Target: a mean nearest-neighbour distance of 2.1584 Å ± 0.0003 Å for ZrRuMo4N6 (P3m1). Setting varied: strain along [1-100] under uniaxial stress. Method: PBE, run in VASP 6.6.1. Runs are possible only at the following settings: -2, -1, 0, +1 and +2 %.

The first run, at −1 %, gives 2.1538 Å. So far the value is too low, and stretching a crystal usually moves its atoms apart. Hence the next run uses +1 %. Result: 2.1583 Å. That is within the tolerance. The search stops here, after two runs.